To find which of 11 crystals that contain aluminium has a density of 8.334 g/cm³ within 0.200 g/cm³, I calculated the candidates one by one with PBEsol in VASP 6.6.1.

Each candidate's mean atomic mass is known in advance, as shown in the table below.

| candidate | mean atomic mass (u) |
|---|---|
| AlB3Sb2As2 (Pm) | 56.6 |
| Al10Cu3PtRh (Pm) | 50.6 |
| YAlGaN3 (P1) | 37.9 |
| Al3Sb3As4N2 (P3m1) | 64.5 |
| Zr2AlIn2CdNi4 (Amm2) | 78.6 |
| Al6Co2Ni (P-31m) | 37.6 |
| AlInPt (half-Heusler) | 112.3 |
| MgAl2S4 (Pnma) | 29.5 |
| AlGaRh2 (R-3m) | 75.6 |
| AlGaCdSe4 (I-4) | 75.0 |
| TaAl4W (P4/mmm) | 78.8 |

Earlier results for crystals that contain aluminium show that those with a higher mean atomic mass mostly have a higher density. I used this to guide the choice of the next candidate.

The density of Al3Sb3As4N2, the first candidate, is 4.799 g/cm³. Since the result falls short of the target, the next candidate has a higher mean atomic mass. I took AlInPt (112.3 u) and obtained 9.589 g/cm³. Because this is too high, I picked TaAl4W next, with a lower mean atomic mass (78.8 u). The calculation yields 8.362 g/cm³. This crystal is therefore the one I was looking for.